### Finding the biaxial strain in the (001) plane that gives Si7SnC8 (Pm) the wanted volume per atom

Using UPET with PET-OMAD-S, I searched for the biaxial strain in the (001) plane at which the volume per atom of Si7SnC8 (Pm) comes to 11.26 Å³, within 0.03 Å³. The settings we could run are -1.5, -0.75, 0, +0.75 and +1.5 %. Nothing in between was computed.

The first calculation, at +0.75 %, gives 11.13 Å³. The value so far is too low. Since stretching a crystal usually gives it more volume, the next run goes to +1.5 %, which gives 11.28 Å³. That is within the tolerance, so the search stops here.